### Screening of crystals that contain selenium for formation energy

Calculations with PBEsol+D3(BJ) in GPAW are used to search 13 crystals that contain selenium for a formation energy of −0.75 eV/atom, within 0.03 eV/atom. One candidate is calculated at a time. The table below lists the known mean atomic mass for each candidate.

| candidate | mean atomic mass (u) |
|---|---|
| Cd3HgTeSe3 (P3m1) | 112.79 |
| Hg4TeSe3 (P-43m) | 145.86 |
| Zn3SeS2 (P6_3mc) | 56.54 |
| Al2Se2BrCl (Pmm2) | 54.54 |
| Se3S (Im-3m) | 67.24 |
| Zn4TeSe3 (P-43m) | 78.25 |
| Zn3BeSe4 (P3m1) | 65.13 |
| BeCd3TeSe3 (P3m1) | 88.84 |
| GaSe (P6_3mc) | 74.35 |
| BeCdSeS (P3m1) | 58.11 |
| Ga8Te2Se3S3 (P3m1) | 71.63 |
| Ga4Te2SeS (P3m1) | 80.64 |
| MgCdSe2 (P-6m2) | 73.66 |

For crystals that contain selenium, earlier results indicate that the formation energy is mostly higher where the mean atomic mass is higher. This trend is used to select the next candidate. The initial candidate is BeCd3TeSe3, which gives −0.43 eV/atom. Since the result exceeds the target, the next candidate should have a lower mean atomic mass. This is Zn3BeSe4 (65.13 u), which gives −0.61 eV/atom. With the result too high, a candidate with a lower mean atomic mass is selected, namely Al2Se2BrCl at 54.54 u. It yields −1.11 eV/atom. Drawing a straight line through the two most recent results gives a mean atomic mass of roughly 62.16 u. Among those left, BeCdSeS (58.11 u) is nearest and yields −0.60 eV/atom. The result lies above the target, so Zn3SeS2 is taken next because of its lower mean atomic mass of 56.54 u. It gives −0.77 eV/atom. This crystal meets the target of −0.75 eV/atom within the tolerance and is the one sought.